For HfNiSi (half-Heusler), the pressure is sought at which the band gap amounts to 0.74 eV, with a tolerance of 0.01 eV. Calculations with PW91 in FLEUR serve to find it. The structures used here had previously been relaxed with PBE. The settings open to calculation are restricted to 0, 4, 8 and 16 GPa.

A first calculation is made at 0 GPa, giving 0.71 eV. A value that is too low was obtained in the first run, which used the end point of the range of settings. The remaining settings all lie on one side of it, and 8 GPa is taken next. It gives 0.76 eV. If the last two runs are joined by a straight line, the target is reached at about 4.8 GPa. The nearest setting that can be used is 4 GPa, where the value is 0.74 eV. The deviation from the target of 0.74 eV is within the tolerance, so the search stops here, after three runs in all.

The following table records all of the runs described above, in chronological order.

\begin{tabular}{lr}
\hline
pressure (GPa) & band gap (eV) \\
\hline
0 & 0.71 \\
8 & 0.76 \\
4 & 0.74 \\
\hline
\end{tabular}